## Fermi velocity of Ag3Au (Cmmm) as a function of shear strain between [010] and [100]

At which shear strain between [010] and [100] does the Fermi velocity of Ag3Au (Cmmm) reach 12.04 ×10⁵ m/s, within 0.01 ×10⁵ m/s? We answer this with calculations using LDA in GPAW. The available settings are 0, +1.2, +2.4 and +3.6 %. Values between them cannot be run.

We start at 0 %. The result is 12.07 ×10⁵ m/s. The result of the first run, made at the edge of the range of settings, was above the target. This leaves settings on one side only. Of these, +2.4 % is run next, with the result 12.01 ×10⁵ m/s.

The linear estimate from the last two runs is about +1.2 %. At +1.2 %, the nearest available setting, the result is 12.04 ×10⁵ m/s. This is within the tolerance, so the search ends.